# Minimum direct gap of BN (P6_3/mmc) as a function of strain along [11-20] under uniaxial stress

At which strain along [11-20] under uniaxial stress does the minimum direct gap of BN (P6_3/mmc) reach 3.42 eV, within 0.01 eV? We answer this with calculations using LDA in PySCF 2.15.1. Before these calculations, the structures had been relaxed with rev-vdW-DF2, which is a different method. The available settings are -1.6, -0.8, 0, +0.8 and +1.6 %. Values between them cannot be run.

The first run, at 0 %, gives 3.38 eV.

The result is too low, and one point does not give a direction. A second run at +1.6 % gives 3.34 eV.

A straight line through the last two runs reaches the target at about -1.60 %. The nearest available setting is -1.6 %, and it gives 3.42 eV.

No further runs are needed, because this value is within the tolerance. In total, the search took three runs.